## Biaxial strain in the (010) plane required for a target mean nearest-neighbour distance in Al2NiPt (P2_1)

At which biaxial strain in the (010) plane does Al2NiPt (P2_1) have a mean nearest-neighbour distance of 2.4499 Å, within 0.0020 Å? This is determined with SCAN calculations in VASP. The available settings are limited to -1.6, -0.8, 0, +0.8 and +1.6 %. No other values can be run.

A first calculation at 0 % yields 2.4446 Å. Stretching a crystal usually moves its atoms apart. As the value is too low, +0.8 % is the next setting to try. It gives 2.4570 Å. Look at 0 % and +0.8 %. No other setting lies between them. The target of 2.4499 Å falls between their results. But both results miss the tolerance. So the search ends with 0 % as the closest, at 2.4446 Å. Drawing a straight line between the two results gives about +0.34 %.